## WMoSe4 (P2_1/m): the strain along [100] under uniaxial stress required for a given density

Calculations with LDA in SIESTA were used to find the strain along [100] under uniaxial stress at which WMoSe4 (P2_1/m) has a density of 8.148 g/cm³, within 0.004 g/cm³. Runs can only be carried out at the following settings: -1.2, 0, +1.2 and +2.4 %.

First, a run at +2.4 % was made, giving 8.139 g/cm³.

It is known that stretching a crystal usually lowers its density. With the current value too low, the search was therefore moved to 0 %, where 8.186 g/cm³ was found.

The results at 0 % and +2.4 % lie on either side of the target. A run at +1.2 %, in between, gave 8.148 g/cm³.

This lies within the tolerance, and the search was stopped after three runs.

The runs referred to above are summarised in the following table, in the order in which they were performed.

\begin{tabular}{lr}
\hline
strain (\%) & density (g/cm³) \\
\hline
2.4 & 8.139 \\
0 & 8.186 \\
1.2 & 8.148 \\
\hline
\end{tabular}